Which strain along [110] under uniaxial stress brings the density of ZrHfO4 (P-4m2) to its target value

Our aim was to locate the strain along [110] under uniaxial stress at which ZrHfO4 (P-4m2) has a density of 8.047 g/cm³, allowing a deviation of 0.008 g/cm³, and we did this through a series of MACE-MPA-0 calculations in MACE 0.3.16. Only the settings -1.6, -0.8, 0, +0.8 and +1.6 % were available for runs, and no values between them have been computed.

At 0 %, the first calculation returned 8.007 g/cm³.

Since stretching a crystal usually lowers its density, and the value found so far was too low, the search shifted to −1.6 %, where the result was 8.081 g/cm³.

From a linear estimate based on the last two runs we expected the target at about −0.86 %, so we ran at −0.8 %, the closest setting available, and obtained 8.045 g/cm³.

That is close enough to the target of 8.047 g/cm³, and no further runs were needed.